The density of ZrGeO4 (I-4m2) is to be brought to 5.090 g/cm³, within 0.009 g/cm³, by choice of the biaxial strain in the (110) plane. Runs at several settings are calculated with LDA in CP2K 2026.2. Runs may be carried out at -1.5, 0, +1.5 and +3 %, and at no other settings.

A first run at 0 % gives 5.211 g/cm³. Because stretching a crystal usually lowers its density, a value that is too high indicates on which side the next setting should lie. The setting +1.5 % was taken and yielded 5.149 g/cm³. The last two runs are joined by a straight line, which meets the target at about +2.9 %. The nearest setting, +3 %, gives 5.089 g/cm³. The target of 5.090 g/cm³ is reached within the tolerance. No further settings were tried.